The goal is to find, among 12 crystals of two elements, a crystal with a density of 19.5 g/cm³. A deviation of 0.6 g/cm³ is accepted. The density of each candidate is computed separately with PBE in ABINIT 10.8.3. For every candidate, the mean atomic mass is known in advance. It is listed below.

| candidate | structure | mean atomic mass (u) |
|---|---|---|
| EuS | rock salt | 92.0 |
| AlPt3 | Cu3Au type | 153.1 |
| InAs | zinc blende | 94.9 |
| HgSe | zinc blende | 139.8 |
| WB | Cmcm | 97.3 |
| AuPt | WC type | 196.0 |
| BaH2 | P6_3/mmc | 46.4 |
| BP | zinc blende | 20.9 |
| NbIr | P4/mmm | 142.6 |
| LiO | P4/mmm | 11.5 |
| GaF | CsCl type | 44.4 |
| CdF2 | fluorite | 50.1 |

For crystals of two elements, earlier results link the mean atomic mass and the density. Where the mean atomic mass is higher, the density is mostly higher. This guides the selection.

1. First, InAs is calculated. The result is 5.3 g/cm³.
2. The target is higher than this result. A candidate with a higher mean atomic mass is therefore chosen. AuPt, at 196.0 u, gives 19.4 g/cm³.

This crystal fulfils the target of 19.5 g/cm³. The search is complete.